Sought: the strain along [100] under uniaxial stress at which Ga3In2As3N2 (Imm2) has a transverse strain of −0.142 %, within 0.030 %. Calculated with PBE in CP2K 2026.2. Runs are possible only at the following settings: -1, -0.5, +0.5 and +1 %.

Starting at −1 % gives 0.283 %. So far the result is too high, and because a crystal that is stretched in one direction usually shrinks across it, the search moves to −0.5 %: 0.141 %. A straight line through the last two runs reaches the target at about +0.50 %. The nearest available setting, +0.5 %, gives −0.128 %. That is close enough to the target, so the search stops here.